Setting the density of states near the Fermi level of La (fcc) by biaxial strain in the (001) plane

The goal is the biaxial strain in the (001) plane at which La (fcc) has a density of states near the Fermi level of 1.728 states/eV per atom, to within 0.005 states/eV per atom. Each run uses PBEsol in VASP. Only -2, -1, 0, +1 and +2 % are open to calculation.

The first setting tried is -2 %. It yields 1.714 states/eV per atom. The result is too low, and the first run sat at the edge of the range. So only one direction is left. Running 0 % gives 1.762 states/eV per atom. The linear estimate from the last two runs is about -1.4 %. We take -1 %, the nearest available, and obtain 1.737 states/eV per atom. -2 % and -1 % are neighbours, and the target of 1.728 states/eV per atom falls between their results. Neither is close enough. The better of the two is -1 %, at 1.737 states/eV per atom. Between them, a straight line crosses 1.728 states/eV per atom at about -1.4 %.